## W3Mo2 (Fmmm): biaxial strain in the (001) plane required for a given strain normal to the plane

We look for the biaxial strain in the (001) plane at which W3Mo2 (Fmmm) has a strain normal to the plane of 0.9 %, within 0.2 %. The runs use EAM in LAMMPS. Only the following settings are available for calculation: -2, -1, +1 and +2 %.

Starting at +2 % gives -1.6 %. With the value too low, the next setting is chosen on the side indicated by physics: a crystal that is stretched in a plane usually gets thinner across it. This gives +1 %, with the result -0.8 %.

Fitting a straight line to the last two runs gives roughly -1.1 %. The closest setting is -1 %, where the value is 0.8 %. The result lies within the tolerance, and the search stops here, after three runs.